# Screening films with (110) faces that contain indium for a target work function

Which of 13 films with (110) faces that contain indium has a work function of 3.81 eV, within 0.04 eV? This was determined by calculating the work function of one candidate at a time in GPAW with PBE. The following table lists the previously calculated mean nearest-neighbour distance of each candidate.

```
candidate     crystal structure                    film  mean nearest-neighbour distance (Å)
InSe(110)             rock salt                   6.3 Å                                2.868
LiInAg2(110)            Heusler                   9.4 Å                                2.810
YInAg(110)                 I4mm                   9.9 Å                                2.998
InTe(110)             rock salt                   6.7 Å                                3.082
In4Au(110)                 Ccce                  11.4 Å                                2.844
LuInAu2(110)            Heusler                   7.4 Å                                2.977
AlInCu(110)                   –  8 Å, In at the surface                                2.517
InTl(110)                  Imma                  11.3 Å                                3.308
MnInNi2(110)            Heusler                   6.4 Å                                2.540
In(110)                     bcc                  21.5 Å                                3.256
MgIn(110)                P4/mmm                   6.9 Å                                3.159
Li2LuIn(110)            Heusler                   7.2 Å                                2.860
NaYInAg(110)               P4mm                   7.7 Å                                3.111
```

Since earlier results for films with (110) faces that contain indium show that a smaller work function is mostly found together with a larger mean nearest-neighbour distance, the candidates were chosen accordingly.

For InTe(110), taken as the first candidate, 4.46 eV is obtained.

Too high a value is obtained, so the search moves to a larger mean nearest-neighbour distance. InTl(110), at 3.308 Å, gives 3.59 eV.

The linear estimate based on the last two points gives a mean nearest-neighbour distance of about 3.251 Å. Among the candidates not yet calculated, In(110) is closest at 3.256 Å. It gives 3.84 eV.

This crystal is thus the one that was sought, found after three runs.